For TiAlNi2 (Heusler), the biaxial strain in the (001) plane giving a volume per atom of 12.68 Å³ within 0.01 Å³ is located with MACE-MPA-0 calculations in MACE 0.3.16. The accessible settings are limited to -1.6, -0.8, 0, +0.8 and +1.6 %.

A first run at -0.8 % gives 12.66 Å³.

The result is too low. It is known that stretching a crystal usually gives it more volume, which points to +0.8 %. The run at +0.8 % gives 12.77 Å³.

With the target between the values at -0.8 % and +0.8 %, the next run is at the intermediate setting 0 %. It gives 12.71 Å³.

Between the neighbouring settings -0.8 % and 0 % the result passes the target of 12.68 Å³, yet neither run is within tolerance. The nearest result is 12.66 Å³, from -0.8 %. Interpolating linearly gives about -0.48 % for the target.

The following table collects all runs from the preceding description, in the order in which they were made.

```
strain (%)  volume per atom (Å³)
-0.8                       12.66
0.8                        12.77
0                          12.71
```